The aim was to find the biaxial strain in the (0001) plane for which the volume per atom of HfS2 (CdI2 type) equals 21.20 Å³ within 0.03 Å³. All runs used PBE+D3(BJ) in GPAW 26.7.0. Calculations are available only at the following settings: -1, -0.5, 0, +0.5 and +1 %.

The search started at +0.5 % with a result of 21.73 Å³. It is known that stretching a crystal usually gives it more volume. As the value so far was too high, the search moved to −0.5 %, where the result was 21.38 Å³. Drawing a straight line through the two most recent runs gives an estimate of about −1.01 %. The nearest setting available is −1 %, which yields 21.21 Å³. The tolerance is thus satisfied, and the search terminates after three runs.